**A search of crystals of space group Pna2_1 for a specified band gap**

From 11 crystals of space group Pna2_1, a crystal is to be identified whose band gap is 3.046 eV, within 0.100 eV. The band gap is obtained one candidate at a time from r2SCAN calculations in the unnamed plane-wave code.

The table below lists the volume per atom of each candidate, as obtained in earlier calculations.

| candidate | volume per atom (Å³) |
|---|---|
| MgGeP2 | 22.1 |
| CdGeN2 | 13.1 |
| MnSiN2 | 10.7 |
| NbSbO4 | 13.6 |
| ZnSnN2 | 13.5 |
| ZnGeN2 | 11.3 |
| ZnSiN2 | 10.3 |
| CdHgS2 | 25.7 |
| InAgS2 | 24.7 |
| TiZnO3 | 10.0 |
| LiInS2 | 22.9 |

Among crystals of space group Pna2_1, the band gap has in earlier results mostly fallen as the volume per atom rises, and the search is guided accordingly.

Starting with LiInS2, the calculated band gap is 2.761 eV.

The value is too low. Taking MgGeP2 next, whose volume per atom is 22.1 Å³ and thus smaller, gives 1.698 eV.

For MgGeP2, the result moved in the wrong direction, which shows that the volume per atom is not the sole guide. The search is continued. As the value falls short of the target, the next candidate should have a smaller volume per atom. This is NbSbO4, at 13.6 Å³, which gives 2.995 eV.

This crystal is therefore the one sought, and the search ends.